For Ga2In3BN6 (P3m1), the pressure is sought at which the minimum direct gap comes to 1.254 eV (within 0.009 eV). Calculations with HSE06@PBE in GPAW were used for this. Structural relaxation was done separately with PBE, and the relaxed structures were used as input. Only a fixed set of settings can be used for the runs, namely 0, 2.5, 5 and 7.5 GPa.

A first calculation was made at 0 GPa, giving 1.116 eV. A result that is too low at the edge of the range leaves only one direction open. Accordingly, 5 GPa was chosen next, giving 1.249 eV. The result is close enough to the target of 1.254 eV, and two runs were needed in total.